# Screening crystals of space group Pm for a chosen density

Which of 13 crystals of space group Pm has a density of 6.294 g/cm³, within 0.100 g/cm³? The search answers this by calculating one candidate at a time with rev-vdW-DF2 in CP2K. For every candidate, the mean atomic mass is already known. It is given in the table below.

```
candidate    mean atomic mass (u)
Nb2WMoSe4S4                    76
AlGa3As2P2                     56
Si3Ge2SnC2                     47
HfPtTe2S2                     115
ZrPtAs2Br2                     99
ScNbSe2S2                      60
Cd5HgS6                        80
W2Te3S                        130
ZrPtSb2Br2                    115
Si3Sn4C                        71
ZrPtP2Br2                      85
NbWSe2S2                       83
Ti5Pt3Si8                      66
```

Among crystals of space group Pm, a higher mean atomic mass mostly goes with a higher density. The search uses this to pick candidates.

1. The first candidate is HfPtTe2S2. Its density comes out as 7.808 g/cm³.
2. The result is too high. So the search turns to a lower mean atomic mass. The choice is ZrPtP2Br2, at 85 u. Its result is 6.271 g/cm³.

The tolerance is met. The search ends after two runs.